Adjusting the pressure to set the basal-plane lattice thermal conductivity at 300 K of LiCoO2 (R-3m)

For LiCoO2 (R-3m), the aim was to find the pressure at which the basal-plane lattice thermal conductivity at 300 K came to 42 W/(m K), to within 1 W/(m K). This was done by calculations with PBEsol, using VASP. Calculations could be performed at 0, 1.5, 3 and 6 GPa, and at these settings alone.

The value obtained in the first run, at 0 GPa, was 38 W/(m K).

The opening run sat at the limit of the available settings and fell short of the target. With every remaining setting lying on one side, 3 GPa followed and gave 45 W/(m K).

A straight line through the two most recent runs met the target at roughly 1.7 GPa. Since 1.5 GPa was the nearest available setting, it was taken next. It gave 42 W/(m K).

This lay within the tolerance of the target, and the search ended there after three runs.